The volume per atom of HfN (rock salt) depends on the biaxial strain in the (110) plane. The setting at which it reaches 11.08 Å³, within 0.03 Å³, is located here by calculations with PBE in CP2K. It should be understood that results can be obtained solely at -3.6, -2.4, -1.2 and 0 %.

The first run, at 0 %, gives 11.58 Å³. The value obtained so far is too high. Since stretching a crystal usually gives it more volume, the next run is made at -2.4 %, which gives 11.23 Å³. On a linear estimate from the preceding two runs, the target should be met near -3.4 %. The next run is at -3.6 %, the nearest setting available, and gives 11.06 Å³. The result is thus close enough to the target, and the search is complete after three runs.